# Finding the wanted volume per atom among crystals of three elements

We search 14 crystals of three elements for a volume per atom of 16.00 Å³, with a tolerance of 0.60 Å³. Candidates are calculated one by one using MACE-MPA-0 in MACE 0.3.16. The following table gives the known mean atomic mass for each candidate.

| candidate | structure | mean atomic mass (u) |
|---|---|---|
| CoPtSi | P3m1 | 94.0 |
| Ti2WN3 | P-3m1 | 53.6 |
| Ba3SrTe4 | Pm-3m | 126.3 |
| ZnCd2S3 | I-4m2 | 64.4 |
| CaZnCu4 | P-6m2 | 59.9 |
| Al3As2N | P3m1 | 40.8 |
| HfSi2C3 | P3m1 | 45.1 |
| Zn4CdO5 | Imm2 | 45.4 |
| FeCoB | Fmmm | 41.9 |
| VMoC2 | P-3m1 | 42.7 |
| Nb4AsP3 | Cm | 67.4 |
| TiNiCu6 | Pmm2 | 61.0 |
| Ga4InN5 | R-3m | 46.4 |
| LuNbO4 | P-4m2 | 55.3 |

Within crystals of three elements, earlier results show that the volume per atom is mostly larger when the mean atomic mass is higher. Candidates are chosen with this in mind.

1. The first candidate is Ti2WN3. Its volume per atom comes out as 9.76 Å³.
2. This is too low, so the next candidate has a higher mean atomic mass: Nb4AsP3, with 67.4 u. It gives 15.99 Å³.

This is the crystal the search was looking for.